The biaxial strain in the (001) plane required for a given minimum direct gap of Al3Ga5N8 (Cm)

The question considered here is at which biaxial strain in the (001) plane the minimum direct gap of Al3Ga5N8 (Cm) reaches 2.190 eV, to within 0.020 eV. It is answered by calculations with LDA in CP2K. All structures used here were first relaxed with PBE. Only the settings -2.4, -1.2, 0, +1.2 and +2.4 % are accessible to calculation.

A first calculation at 0 % yields 2.532 eV.

The result lies above the target. To establish which way to move, a second run is made at +1.2 %, yielding 2.368 eV.

A straight line through the last two runs reaches the target at about +2.5 %. The nearest available setting is +2.4 %, which gives 2.177 eV.

The target is reached at +2.4 %, with 2.177 eV. A total of three runs was needed.